This section searches 12 films that contain silicon for one whose work function is 3.771 eV, within 0.060 eV. Each candidate is calculated separately with PBE in GPAW.

The candidates and their mean nearest-neighbour distances, taken from earlier calculations, are as follows.

| candidate | crystal structure | film | mean nearest-neighbour distance (Å) |
|---|---|---|---|
| Zr9Ga2Si4(100) | – | 11 Å, Ga at the surface | 2.6845 |
| Al2WMoSi2(100) | – | 8 Å, Al at the surface | 2.6073 |
| CoNiSiGe(010) | Pmc2_1 | 5.9 Å | 2.2679 |
| CuSi2P3(11-20) | P3m1 | 5.6 Å | 2.2393 |
| ZrTiSi4(110) | F222 | 4.3 Å | 2.4790 |
| GeSiC2(11-20) | R3m | 9.5 Å | 1.7215 |
| TiTaSiGe(010) | Cm | 7.1 Å | 2.5206 |
| LiYAlSi2(100) | Imm2 | 8.1 Å | 2.6098 |
| ZnCo3Si5(11-20) | P3m1 | 3.8 Å | 2.2818 |
| TiRuSi(001) | Pnma | 3.6 Å | 2.4324 |
| TiSi(100) | Pnma | 9.8 Å | 2.4650 |
| NiSi2(111) | fluorite | 15.7 Å | 2.3439 |

Earlier results for films that contain silicon show that a larger mean nearest-neighbour distance mostly goes with a smaller work function. This tendency guided the choice of candidates. Zr9Ga2Si4(100) is calculated first and gives 3.659 eV. The result lies below the target, so LiYAlSi2(100), whose mean nearest-neighbour distance is smaller at 2.6098 Å, is calculated next. It yields 3.767 eV. Its value lies within the tolerance, and it is thus the crystal sought.